# Selecting from point defects in crystals that contain bismuth by substitution energy

Calculations with r2SCAN+rVV10 in the unnamed plane-wave code, done for one candidate at a time, are used to find which of 10 point defects in crystals that contain bismuth has a substitution energy of −0.590 eV, within 0.090 eV.

Listed below is the change in volume per atom for each candidate, as found in earlier calculations.

```
candidate,crystal structure,defect,change in volume (%)
BaBBiS4,P-1,"In-doped, cell of 42 atoms",1.65
CaMnBiAs,I4/mmm,"Fe-doped, +3% biaxial strain in the (001) plane, cell of 40 atoms",-0.69
Sc2BiP,P6_3/mmc,"Sb-doped, cell of 32 atoms",-0.32
Pt2Bi2O7,Fd-3m,"Ga-doped, cell of 44 atoms",-0.82
BiAs2S4,P1,"Ge-doped, cell of 28 atoms",0.45
Li2MgBi,P4/mmm,"Pb-doped, cell of 32 atoms",-0.06
Ge3Bi2Te6,R3m,"Se-doped, cell of 33 atoms",-0.81
BiFeO3,R3c,"Te-doped, cell of 40 atoms",3.03
Bi3SbTe5Se,Cm,"Pb-doped, cell of 40 atoms",-0.01
GeBi2Te4,R-3m,"Ti-doped, cell of 28 atoms",-1.46
```

Since earlier results for point defects in crystals that contain bismuth show a higher substitution energy mostly where the change in volume per atom is larger, the candidates are chosen with this in mind. The search begins with Pb-doped Bi3SbTe5Se, which gives −0.296 eV. With the value above the target, Sb-doped Sc2BiP is tried next for its smaller change in volume per atom of −0.32 %. The result is −0.538 eV. That is close enough to −0.590 eV, so the search stops after two runs.